We look for a crystal with a volume per atom of 25.77 Å³, within 1.00 Å³. There are 12 crystals of space group P2_1/c to choose from. Each candidate is calculated on its own, with PET-OMat-S+D3(BJ) in UPET. The mean atomic mass of each candidate is already known. It is listed below.

| candidate | mean atomic mass (u) |
|---|---|
| AlH3O3 | 11.1 |
| InH3O3 | 23.7 |
| Hg2MoO4 | 80.2 |
| H3SeC4 | 16.3 |
| CuTe2Cl | 88.5 |
| LaCuS2 | 66.6 |
| CsInS3 | 68.8 |
| GaH3O3 | 17.2 |
| CsInTe3 | 126.1 |
| LiCO2 | 12.7 |
| YCuSe2 | 77.6 |
| InTeI | 123.1 |

We use a trend from earlier results. In crystals of space group P2_1/c, a higher mean atomic mass usually comes with a larger volume per atom.

The search begins with YCuSe2, which gives 20.22 Å³. This is too low. So we pick a crystal with a higher mean atomic mass: CuTe2Cl, with 88.5 u. It gives 25.36 Å³. This matches the target of 25.77 Å³. The search ends here.